Suppose an elastic constant C33 of 81.1 GPa is required, within 10.0 GPa. Which of 11 crystals of three elements provides it? We calculate candidates one at a time, using MACE with MACE-MPA-0. For each candidate, the volume per atom from earlier calculations is listed here.

| candidate | volume per atom (Å³) |
|---|---|
| Cu4SnAs (P4mm) | 15.38 |
| CdCoO2 (R3m) | 14.42 |
| CoNiTe4 (P-3m1) | 23.42 |
| Al3Ni2Cu (P4mm) | 12.58 |
| ZrCrRu2 (P4/mmm) | 15.51 |
| In7Sb3P4 (R3m) | 30.44 |
| ScNbO4 (I4_1/a) | 11.37 |
| RuMoN2 (R-3m) | 10.07 |
| Sc2Ni3S2 (R-3m) | 15.11 |
| TaAlN2 (P-3m1) | 9.78 |
| AlIr2Si2 (P-3m1) | 15.10 |

Since earlier results for crystals of three elements show that a larger volume per atom mostly comes with a lower elastic constant C33, the volume per atom serves as a guide.

To start, we take TaAlN2, which gives 585.4 GPa. To bring the value down, In7Sb3P4 is calculated (volume per atom 30.44 Å³, larger): 84.2 GPa. That result matches the target of 81.1 GPa, and the search stops after two runs.